To find which of 13 crystals of space group P1 has a band gap of 4.456 eV within 0.200 eV, I calculated the candidates one by one with LDA in the unnamed plane-wave code. The table below gives the mean nearest-neighbour distance of every candidate, taken from earlier calculations.

| candidate | mean nearest-neighbour distance (Å) |
|---|---|
| Si3GeN4O2 | 1.6710 |
| Ba4SeS7 | 2.4598 |
| FeCoPdPtB4 | 1.9538 |
| Ga2BSbP2 | 2.1487 |
| Pd2AsP3 | 2.2556 |
| Ga4B2Sb3P3 | 2.1861 |
| Nb2PtIrW2Mo2 | 2.5444 |
| SiGe3N4O2 | 1.7212 |
| Cu2Au3Sn | 2.6077 |
| Pd2As3P | 2.3352 |
| Si2GeN4 | 1.7353 |
| TeSe5 | 2.4866 |
| Ba4Se3S5 | 2.5239 |

In earlier results for crystals of space group P1, the ones whose mean nearest-neighbour distance is larger mostly have a band gap that is smaller. This trend, which I apply only within crystals of space group P1, guided the choice.

The band gap of SiGe3N4O2, the first candidate, is 3.434 eV. Since the result falls short of the target, the next candidate has a smaller mean nearest-neighbour distance. I took Si3GeN4O2 (1.6710 Å) and obtained 4.329 eV. The search therefore ends here, with this crystal as the one sought.